Search among crystals that contain tellurium for a target band gap

Aim: among 13 crystals that contain tellurium, find one with a band gap of 2.267 eV (tolerance 0.070 eV). Each candidate is calculated in turn with PBE0@PBE, using GPAW 26.7.0. The crystal structures used here come from relaxations done with PBEsol.

The mean atomic mass of each candidate is already known:

\begin{tabular}{lr}
\hline
candidate & mean atomic mass (u) \\
\hline
GaTlTeSe (P4/mbm) & 120.17 \\
MgZnTe2 (Cm) & 86.22 \\
ZnTe (P6\_3mc) & 96.49 \\
ZnCd7Te8 (P3m1) & 117.07 \\
Li2Te (antifluorite) & 47.16 \\
Mg2Cd2TeSeS2 (Cmm2) & 68.02 \\
Mg2TeS (P3m1) & 52.07 \\
NaBiTe2 (R-3m) & 121.79 \\
Cd4HgTe5 (I-4) & 128.82 \\
MgZn3Te2SeS (Pm) & 73.33 \\
Be4TeSe3 (P-43m) & 50.07 \\
ZnCd3Te4 (P3m1) & 114.13 \\
Mg6TeSe2S3 (Cm) & 43.96 \\
\hline
\end{tabular}

Earlier results for crystals that contain tellurium show that those with a higher mean atomic mass mostly have a smaller band gap. Used this to choose the next candidate.

Started with Cd4HgTe5. Its band gap comes out at 1.769 eV. The value is too low, so the next pick has a lower mean atomic mass. ZnCd3Te4, with 114.13 u, gives 2.241 eV. This meets the target. Crystal ZnCd3Te4, result 2.241 eV, total two runs.